The aim is to find the biaxial strain in the (0001) plane at which the mean nearest-neighbour distance of Si7Ge3 (R3m) equals 2.3738 Å to within 0.0008 Å. I use PBEsol calculations carried out with Quantum ESPRESSO 7.5. Only the settings -1, 0, +1 and +2 % could be computed, so the answer has to be chosen from among them.

A first calculation at 0 % results in 2.3679 Å. At this point my result was too low. It is known that stretching a crystal usually moves its atoms apart, so the next setting I chose was +1 %, and it yielded 2.3737 Å. This matches the target of 2.3738 Å within the tolerance, so I stopped the search after two runs.